## The minimum optical phonon frequency of Sc5InN6 (P2/m) as a function of strain along [010] under uniaxial stress

I looked for the strain along [010] under uniaxial stress at which Sc5InN6 (P2/m) has a minimum optical phonon frequency of 122.35 cm⁻¹, allowing 0.60 cm⁻¹ either way, and used PBE in the unnamed plane-wave code for every run. Runs can be done at -2, -1, 0, +1 and +2 % and at no other setting.

I started at 0 %, which gave 119.90 cm⁻¹. The result lies below the target, but one run says nothing about the direction, so I added a run at -1 %. That gave 122.64 cm⁻¹. Since this lies within the tolerance, no further runs were needed. The search took two runs in total.